Calculations with PET-OMat-S+D3(BJ) in UPET are used to find the biaxial strain in the (0001) plane at which WMoO4 (P-6m2) has a volume per atom of 11.257 Å³, to within 0.020 Å³. At settings other than -3, -2, -1 and 0 %, no runs could be done.

The search begins at 0 %, and the result there is 11.560 Å³. Up to this point the value was too high. It is known that stretching a crystal usually gives it more volume, so the search moved to −2 % and obtained 11.245 Å³. This meets the target within the tolerance, which ended the search. An interpolation between the runs gives about −1.92 % as the setting for exactly 11.257 Å³.